This search looks for the pressure that gives SrZrAl2O6 (Imm2) a lattice parameter c of 5.204 Å, within 0.003 Å. All runs use rigid-ion Morse in LAMMPS. Only a fixed set of settings is available for runs, namely 0, 1.5, 3 and 6 GPa.

The first result, at 0 GPa, is 5.229 Å. Running 1.5 GPa next gives 5.220 Å. The choice of side comes from the fact that pressure usually shortens the lattice parameters, and the value before it was too high. A linear estimate from the last two runs gives about 4.2 GPa. The nearest setting we can use is 3 GPa, and it gives 5.211 Å. That moved in the right direction, just not far enough. The next run is at 6 GPa, with a result of 5.195 Å. Between the neighbouring settings 3 GPa and 6 GPa, the result passes 5.204 Å, but neither run is close enough to count. The best we have is 3 GPa, with 5.211 Å. If the result changed linearly between the two, the target would be reached at about 4.3 GPa.

All runs mentioned so far are listed below in the order they were carried out.

| pressure (GPa) | c (Å) |
|---|---|
| 0 | 5.229 |
| 1.5 | 5.220 |
| 3 | 5.211 |
| 6 | 5.195 |